My aim was a crystal with a change in volume per atom of −0.8 %, within 0.1 %, chosen from 12 niobium-doped crystals that contain carbon. I calculated each candidate's change in volume per atom in turn with PET-MAD-S 1.6 in UPET.

I started from earlier calculations, which provide the distance to the site's neighbours of every candidate, as listed below.

| candidate | crystal structure | defect | mean distance to neighbours (Å) |
|---|---|---|---|
| Zr3TaC4 | Pm-3m | Nb-doped, cell of 32 atoms | 2.27 |
| Zr4CN3 | R-3m | Nb-doped, cell of 32 atoms | 2.30 |
| Hf2Ti3CN4 | R-3m | Nb-doped, cell of 40 atoms | 2.21 |
| ZrHf2C2 | R-3m | Nb-doped, cell of 35 atoms | 2.34 |
| TiSiC2 | P6_3mc | Nb-doped, cell of 32 atoms | 2.03 |
| Hf3TiC4 | C2/m | Nb-doped, cell of 32 atoms | 2.26 |
| ZrTaC2 | R-3m | Nb-doped, cell of 28 atoms | 2.27 |
| ZrTa2WC4 | Cmmm | Nb-doped, cell of 32 atoms | 2.24 |
| HfTiC2 | R-3m | Nb-doped, cell of 28 atoms | 2.23 |
| Ti6Ga2C | P4/mmm | Nb-doped, cell of 36 atoms | 2.86 |
| WMo3C4 | Imm2 | Nb-doped, cell of 32 atoms | 2.25 |
| TaVC2 | R-3m | Nb-doped, cell of 28 atoms | 2.21 |

Among niobium-doped crystals that contain carbon, earlier results suggest that a larger distance to the site's neighbours mostly goes with a smaller change in volume per atom. That gave me a way to choose. The first candidate is Nb-doped Hf2Ti3CN4, and its change in volume per atom comes out as 0.5 %. The result is above the target, so I picked Nb-doped ZrHf2C2, whose distance to the site's neighbours is larger at 2.34 Å. It gives −1.0 %. A straight line through the last two results puts the target at a distance to the site's neighbours of about 2.32 Å. Of the remaining candidates, Nb-doped Zr4CN3 comes nearest (2.30 Å), and it gives −0.8 %. With this, the search is over: this crystal is the one I was after.